## Reaching a target volume per atom in Mo4Te5S3 (Pm) by varying the biaxial strain in the (001) plane

The task is to find the biaxial strain in the (001) plane that brings the volume per atom of Mo4Te5S3 (Pm) to 22.301 Å³, within 0.040 Å³. Each run is a PBE+D3(BJ) calculation in VASP 6.6.1. Runs are available only at -1.5, 0, +1.5 and +3 %.

At 0 %, the first run yields 21.644 Å³.

At this point the value is too low. A known fact helps here: stretching a crystal usually gives it more volume. It points the search toward +3 %. The value for +3 % is 22.299 Å³.

The target was 22.301 Å³. This result lies within the tolerance, so we stop after two runs.